Here the question is which of 10 crystals that contain gallium gives a band gap of 1.2 eV. A deviation of 0.1 eV is allowed. The band gap is calculated candidate by candidate, using TASK in GPAW 26.7.0. The structures came from an earlier relaxation. That relaxation used PBEsol.

The mean atomic mass is already available for all candidates. The table gives it.

```
candidate  structure  mean atomic mass (u)
GaInSb2        P-4m2                 107.0
ScGaN2          R-3m                  35.7
AlGa5Sb6        P3m1                  92.2
Sc2GaN3        P-3m1                  33.6
Ga4SbAsP2         Cm                  67.2
GaInAsP         Pmm2                  72.6
ScGaN2         Fd-3m                  35.7
Ga2CdS4          I-4                  54.3
GaAlP2          P3m1                  39.7
Sc2GaN3         P3m1                  33.6
```

Among crystals that contain gallium, a higher mean atomic mass mostly goes with a smaller band gap. Earlier results show this. We use it to pick the next candidate. The search begins with Ga2CdS4. The band gap is 3.8 eV. The result is above the target. A crystal with a higher mean atomic mass is needed. GaInSb2 has a mean atomic mass of 107.0 u, and it gives 0.5 eV. A straight line through the last two results puts the target at a mean atomic mass of about 95.8 u. Among the crystals left, AlGa5Sb6 comes nearest, at 92.2 u. It gives 0.9 eV. A linear estimate from the last two results gives a mean atomic mass of about 81.1 u. GaInAsP is nearest among those left. Its mean atomic mass is 72.6 u, and it gives 1.4 eV. In all, four runs were made. None of them gave the wanted crystal. By the rule that guided the search, its mean atomic mass should be between 72.6 u and 92.2 u. No untried candidate has a mean atomic mass in that range. The closest value, 1.4 eV, was found for GaInAsP.